We want the minimum direct gap of InBSbP (R3m) to be 0.37 eV, within 0.02 eV, and vary the biaxial strain in the (0001) plane to get there. The calculations use PBEsol in ABINIT. Possible runs are restricted to the settings -1.5, 0, +1.5 and +3 %.

Starting at +1.5 %, the value comes out as 0.49 eV. This is too high, and one run does not show which way to go, so a second run is made at 0 %. It gives 0.63 eV. Drawing a straight line through the last two points puts the target near +2.8 %. We run at +3 %, the closest setting, and get 0.37 eV. That is close enough to the target 0.37 eV, and the search ends after three runs.